In this exercise, the pressure is varied until the change in volume per atom of Ge8Te3Se2S3 (C2/m) lies within 0.40 % of −3.86 %. The change in volume per atom is calculated with SevenNet-l3i5 in SevenNet 0.13.0. The settings that can be run are 1.5, 3, 4.5 and 6 GPa, and nothing in between.

The search begins at 4.5 GPa, which gives −8.79 %.

The value is too low. One run alone does not tell the direction, so we try 3 GPa next and get −6.43 %.

A straight line through the last two runs reaches the target at about 1.4 GPa. The nearest available setting is 1.5 GPa, which gives −3.58 %.

At 1.5 GPa, with −3.58 %, the target of −3.86 % is met. The search took three runs.